Searching crystals of four elements for a given effective electron mass

The question is which of 9 crystals of four elements has an effective electron mass of 0.083 mₑ, within 0.020 mₑ. I calculated the effective electron mass with LDA in CP2K 2026.2, one candidate at a time.

Earlier calculations give the following band gap for the candidates:

| candidate | band gap (eV) |
|---|---|
| Mg2ZnCdTe4 (Pm) | 1.421 |
| MgPbAsP (I2_12_12_1) | 0.317 |
| AlInTeSe (Pm) | 0.590 |
| YSc2InN4 (C2/m) | 0.824 |
| Cd6Te2SeS3 (Pmm2) | 0.386 |
| Al4Te2SeS (P31m) | 0.736 |
| GaAgTeS (I2_12_12_1) | 0.451 |
| Al4GaAsP4 (R3m) | 1.301 |
| ZnCdHgTe3 (Imm2) | 0.319 |

The earlier results for crystals of four elements point to a trend: a larger band gap mostly goes along with a larger effective electron mass. That's what guides the choice here.

1. First up: MgPbAsP, with an effective electron mass of 0.036 mₑ.
2. That's too low, so next is a crystal with a larger band gap: GaAgTeS, at 0.451 eV. It gives 0.072 mₑ.

This one meets the target of 0.083 mₑ, so the search ends here after two runs.